We search 11 films with (10-10) faces for one with a surface energy of 0.321 J/m² to within 0.080 J/m². Candidates are calculated one after another using SevenNet-l3i5 in SevenNet 0.13.0. Earlier calculations provide the mean nearest-neighbour distance for every candidate. These values are collected below.

```
candidate             crystal structure    film  mean nearest-neighbour distance (Å)
WN(10-10)                      wurtzite   5.1 Å                               1.9458
CoNi(10-10)                        R-3m   4.9 Å                               2.3757
Ti3CN2(10-10)                     P-3m1   5.2 Å                               1.9434
BaCa2F6(10-10)                    P-3m1  10.5 Å                               2.3154
Mg3Cd3Te2SeS3(10-10)               P31m   6.5 Å                               2.5169
MgTe(10-10)                      P6_3mc  12.0 Å                               2.7483
CrMo3N4(10-10)                    P-3m1  12.2 Å                               2.0992
HfTi2N3(10-10)                    P-3m1   7.9 Å                               2.0372
Ti(10-10)                        P6/mmm  14.5 Å                               2.6431
AlAs(10-10)                    wurtzite   7.0 Å                               2.4209
YGaPt(10-10)                      P-62m   6.3 Å                               2.7334
```

In films with (10-10) faces, as earlier results show, those with a larger mean nearest-neighbour distance mostly have a lower surface energy. The search is directed accordingly.

We start with AlAs(10-10), which gives 0.613 J/m².

Since the result is too high, the next candidate should have a larger mean nearest-neighbour distance. We choose Ti(10-10), with 2.6431 Å, and obtain 1.631 J/m².

The calculation for Ti(10-10) does not follow the rule of thumb, since the result moves away from the target. Other factors besides the mean nearest-neighbour distance matter, so we continue. With the result above the target, we continue with MgTe(10-10), whose mean nearest-neighbour distance is larger at 2.7483 Å. It gives 0.344 J/m².

This crystal is therefore the one that was sought, and the search ends after three runs.